# Choice of the share of S replaced by Se for a prescribed volume per atom of Na3BS3 (C2/c)

Objective: the share of S replaced by Se at which Na3BS3 (C2/c) has a volume per atom of 20.3 Å³, to within 0.1 Å³. Method: PBEsol as implemented in VASP. Calculations are available only at the following settings: 0, 33.3, 66.7, 83.3 and 100 %.

The first setting, 100 %, yields 23.1 Å³. With the first result, obtained at the end of the range, exceeding the target, the remaining candidates all lie on one side. 66.7 % follows and yields 22.4 Å³. The target is not yet reached, though the direction is correct. At 33.3 % the result is 21.5 Å³. The last step moved toward the target but not far enough. The next run, at 0 %, gives 20.3 Å³. The target of 20.3 Å³ is thus reached within tolerance after four runs.

The complete run sequence, in order of execution, is given below.

\begin{tabular}{lr}
\hline
share replaced (\%) & volume per atom (Å³) \\
\hline
100 & 23.1 \\
66.7 & 22.4 \\
33.3 & 21.5 \\
0 & 20.3 \\
\hline
\end{tabular}